Using AM05 in SIESTA, I searched for the biaxial strain in the (11-20) plane at which LuYO3 (P3m1) has a minimum direct gap of 4.030 eV, within 0.010 eV. I had relaxed the crystal structures with PBE before these calculations. Only the settings -2, -1, 0, +1 and +2 % are open to calculation here.

I started at 0 %, which gives 4.102 eV. Too high, but from one run alone I could not tell which way to move. A second run at +1 % gives 4.025 eV. With this result the search is finished, after two runs in total.